Which of 9 crystals of space group P-4m2 that contain nitrogen comes to an elastic constant C11 of 181 GPa, give or take 4 GPa? To find out, PET-OMat-S calculations in UPET 0.3.1 are run for one candidate at a time. The following table gives, for each candidate, the mean nearest-neighbour distance obtained in earlier calculations.

| candidate | mean nearest-neighbour distance (Å) |
|---|---|
| TiTlCuN2 | 2.20 |
| RbAlCuN2 | 2.19 |
| RbInCuN2 | 2.35 |
| In6Sb5N | 2.73 |
| RbGaCuN2 | 2.23 |
| LiAgPbN2 | 2.28 |
| Li12MoTeN8 | 2.00 |
| Li12WMoN8 | 1.98 |
| In4SbP2N | 2.49 |

Earlier results for crystals of space group P-4m2 that contain nitrogen point to a tendency for the elastic constant C11 to be lower when the mean nearest-neighbour distance is larger, and the search makes use of this.

The calculation for LiAgPbN2, the first candidate, yields an elastic constant C11 of 123 GPa. That is too low, so a crystal with a smaller mean nearest-neighbour distance is chosen next: Li12MoTeN8, whose mean nearest-neighbour distance is 2.00 Å. It gives 175 GPa. Since the result lies below the target, the next candidate should have a smaller mean nearest-neighbour distance. The crystal Li12WMoN8, with 1.98 Å, gives 183 GPa. With this the result falls inside the tolerance, which identifies the crystal that was looked for.